Which of these 11 lead-doped crystals that contain selenium reaches a change in volume per atom of 1.1 %, to within 0.1 %? Candidates were calculated one by one, PBE+D3(BJ) in VASP 6.6.1.

For reference, here is the distance to the site's neighbours of every candidate, taken from earlier calculations:

| candidate | crystal structure | defect | mean distance to neighbours (Å) |
|---|---|---|---|
| GaIn3Se2S2 | P3m1 | Pb-doped, −3% biaxial strain in the (0001) plane, cell of 32 atoms | 3.043 |
| Sb2TeSe2 | R-3m | Pb-doped, cell of 35 atoms | 3.102 |
| Ga3InSe4 | P3m1 | Pb-doped, cell of 32 atoms | 2.776 |
| InSe | P6_3/mmc | Pb-doped, cell of 32 atoms | 2.864 |
| BiSb3Te4Se2 | Cm | Pb-doped, cell of 30 atoms | 3.158 |
| Sb4SeS5 | Cm | Pb-doped, cell of 30 atoms | 2.928 |
| Ga3InSe2S2 | P3m1 | Pb-doped, cell of 32 atoms | 2.751 |
| Ga3InTeSe3 | P3m1 | Pb-doped, cell of 32 atoms | 2.887 |
| Sb4Te5Se | R-3m | Pb-doped, cell of 30 atoms | 3.103 |
| TaBiSe4 | P-6m2 | Pb-doped, −1.5% biaxial strain in the (0001) plane, cell of 24 atoms | 2.913 |
| BiSb3Te2Se4 | Pm | Pb-doped, cell of 30 atoms | 2.944 |

In lead-doped crystals that contain selenium, the distance to the site's neighbours and change in volume per atom have mostly moved in opposite directions in earlier results: a larger distance to the site's neighbours, a smaller change in volume per atom. That is used to pick the next candidate.

1. The calculated change in volume per atom of Pb-doped GaIn3Se2S2, the first candidate, is 0.1 %.
2. The result is too low. Pb-doped TaBiSe4, whose distance to the site's neighbours is 2.913 Å and so smaller, gives 0.6 %.
3. From a straight-line estimate the target should lie at a distance to the site's neighbours of about 2.783 Å. Next is Pb-doped Ga3InSe4 (2.776 Å), giving 2.4 %.
4. Fitting a line through the last two results gives a distance to the site's neighbours of roughly 2.875 Å. Of the remaining crystals, Pb-doped InSe comes closest with 2.864 Å, and gives 1.1 %.

This crystal meets the target within the tolerance. Total: four runs.